This section determines the strain along [110] under uniaxial stress for which the product of resistivity and mean free path of ZrN (rock salt) is 6.65 ×10⁻¹⁶ Ω m² within 0.01 ×10⁻¹⁶ Ω m². All runs use vdW-DF-cx in VASP 6.6.1. Before the calculations, the structures were relaxed using PBEsol. Runs are available at 0, +0.5, +1 and +1.5 % and at no intermediate or further settings.

At 0 %, the first calculation gives 6.54 ×10⁻¹⁶ Ω m². With the first run at the edge of the range giving too low a value, the search could only move in one direction. +0.5 % was therefore used next and gave 6.60 ×10⁻¹⁶ Ω m². The straight line through the two most recent results crosses the target at about +0.92 %. At +1 %, the nearest setting available, the result is 6.62 ×10⁻¹⁶ Ω m². From the last two runs, a linear estimate gives roughly +1.75 %. The next run is therefore at +1.5 %, the nearest possible setting, and gives 6.67 ×10⁻¹⁶ Ω m². The results for the neighbouring settings +1 % and +1.5 % enclose 6.65 ×10⁻¹⁶ Ω m², but both miss it by more than the tolerance. The search therefore finds no suitable setting. The closest value is 6.67 ×10⁻¹⁶ Ω m² for +1.5 %, and a straight line between the two results gives about +1.30 %.